We look for a density of 8.41 g/cm³, within 0.30 g/cm³, among 13 crystals of space group P4/nmm. One crystal is calculated at a time. The method is PBE, and the program is VASP. The mean atomic masses of all candidates are known in advance. They are shown below.

```
candidate  mean atomic mass (u)
IrF                       105.6
La2Ta2O                   131.1
WMo2                      125.2
Pb2P                      148.5
Y2HfF                      93.8
CaBeRh                     50.7
TmOsH                     120.1
VH                         26.0
PtSe2                     117.7
Ag3BiAs                   121.5
LiSm                       78.7
BSe2                       56.3
LiAgAs                     63.2
```

Earlier results for crystals of space group P4/nmm show a trend. Those with a higher mean atomic mass mostly have a higher density. This trend guides the choice of candidates.

Candidate one is TmOsH. Its calculated density is 12.39 g/cm³. This is too high. So a crystal with a lower mean atomic mass is next: LiAgAs, with 63.2 u. It gives 5.73 g/cm³. A straight line through the last two results puts the target at a mean atomic mass of about 86.1 u. Of the crystals left, LiSm comes nearest, with 78.7 u. It gives 4.89 g/cm³. The result for LiSm moved away from the target, against the rule of thumb. So the mean atomic mass is not all that counts. The search goes on. With the result too low, PtSe2 is calculated next, as its mean atomic mass of 117.7 u is higher. The value obtained is 8.46 g/cm³. The search ends with PtSe2, at 8.46 g/cm³. It took four runs.